This search looks for a formation energy of -2.4659 eV/atom, within 0.1000 eV/atom, among 13 crystals that contain vanadium, calculating one candidate at a time with PBEsol in GPAW 26.7.0.

Known mean atomic masses of the candidates:

```json
[
  {"candidate": "VAg3 (Cu3Au type)", "mean atomic mass (u)": 93.6},
  {"candidate": "KVTeO (Pmm2)", "mean atomic mass (u)": 58.4},
  {"candidate": "Ta3VO10 (P4mm)", "mean atomic mass (u)": 53.8},
  {"candidate": "TaV2C2 (P6_3/mmc)", "mean atomic mass (u)": 61.4},
  {"candidate": "V2Ga2CoRe3 (R3m)", "mean atomic mass (u)": 107.4},
  {"candidate": "NbV2WGe8 (Pmmm)", "mean atomic mass (u)": 80.0},
  {"candidate": "Zr2VC (P6_3/mmc)", "mean atomic mass (u)": 61.4},
  {"candidate": "HfV2O6 (C2)", "mean atomic mass (u)": 41.8},
  {"candidate": "Ta2NbVSe8 (Pmmm)", "mean atomic mass (u)": 94.8},
  {"candidate": "VW (R-3m)", "mean atomic mass (u)": 117.4},
  {"candidate": "VWC (Pmn2_1)", "mean atomic mass (u)": 82.3},
  {"candidate": "Ba2LaVO6 (I4/m)", "mean atomic mass (u)": 56.1},
  {"candidate": "VAlO3 (R32)", "mean atomic mass (u)": 25.2}
]
```

For crystals that contain vanadium, earlier results show mean atomic mass and formation energy mostly rising together. A higher mean atomic mass therefore points to a higher formation energy. The first run, on KVTeO, yields -1.0824 eV/atom. This is too high, so the next candidate has a lower mean atomic mass: VAlO3, at 25.2 u. It gives -2.6131 eV/atom. This is too low, so the next candidate has a higher mean atomic mass: HfV2O6, at 41.8 u. It gives -2.5212 eV/atom. With this result, the crystal sought is found after three runs.